**Dependence of the strain normal to the plane of CdAs2O6 (P-31m) on the biaxial strain in the (0001) plane**

At what biaxial strain in the (0001) plane does the strain normal to the plane of CdAs2O6 (P-31m) come to -0.60 %, within 0.10 %? To find out, calculations were run with PET-MAD-S 1.6+D3(BJ) in UPET. Calculations are available only at the settings -1.5, -0.75, +0.75 and +1.5 %.

At -1.5 %, the first calculation yields 1.26 %. The value so far is too high. Since a crystal that is stretched in a plane usually gets thinner across it, the next run used +0.75 %, which gave -0.64 %. Since this value is within the tolerance of the target value, no further runs are needed.